# A survey of crystals of space group P-6m2 for a chosen Fermi velocity

The aim is to identify one of 11 crystals of space group P-6m2 with a Fermi velocity of 7.6 ×10⁵ m/s, accurate to 0.2 ×10⁵ m/s, and AM05 calculations in Quantum ESPRESSO 7.5 are carried out candidate by candidate.

The table below lists the volume per atom of each candidate, taken from earlier calculations.

```
candidate  volume per atom (Å³)
Au2PdSn                  20.232
HfMoN2                   10.695
TiNbN2                   10.075
Al2NiAg                  14.142
AgAu2Sn                  21.199
Al2CuAg                  14.694
NbVN2                     9.520
TiAl2Ag                  16.033
NbVC2                    11.711
NbRuN2                   10.265
ZrVC2                    12.718
```

Earlier results for crystals of space group P-6m2 show that those with a larger volume per atom mostly have a higher Fermi velocity, and this trend guided the choice of candidates.

ZrVC2 is taken as the first candidate and yields 4.1 ×10⁵ m/s. Because the last value is too low, Au2PdSn is chosen next for its larger volume per atom of 20.232 Å³, yielding 6.9 ×10⁵ m/s. As the result falls short of the target, the search turns to a crystal with a larger volume per atom, namely AgAu2Sn (21.199 Å³), and obtains 7.7 ×10⁵ m/s. This crystal is therefore the one that was sought, and the search ended there.